To identify a crystal with a band gap of 2.62 eV (tolerance 0.20 eV) among 10 crystals of space group P3m1 that contain oxygen, candidates were calculated sequentially with LDA in GPAW 26.7.0. All calculations used geometries relaxed beforehand with r2SCAN.

The table below gives the mean atomic mass for each candidate.

```
candidate   mean atomic mass (u)
LaScO3                        46
Zr2HfPb3O9                    75
LaLuO3                        72
Si3GeO8                       24
Si3CO8                        19
Si3SnO8                       28
Zn2CdO3                       49
MgCd2O3                       50
Zn2CdHg3O6                    78
HfSi3O8                       33
```

Earlier results for crystals of space group P3m1 that contain oxygen show that those with a higher mean atomic mass mostly have a smaller band gap. This guides the choice of candidates.

The search starts with Si3GeO8, which gives 4.71 eV. Above target. Next is Zn2CdO3, with a higher mean atomic mass (49 u). Result: 0.00 eV. The linear estimate is a mean atomic mass of about 35 u. Among the candidates not yet calculated, HfSi3O8 is closest with 33 u. It gives 4.43 eV. Fitting a straight line to the last two points, the target corresponds to a mean atomic mass near 40 u. LaScO3, at 46 u, is the nearest candidate left and yields 3.44 eV. The search terminates here, after four runs, with no crystal found. The current results, read against the search rule, indicate a mean atomic mass between 46 u and 49 u for the wanted crystal. No remaining candidate has a mean atomic mass within these limits. The closest computed value was 3.44 eV, for LaScO3.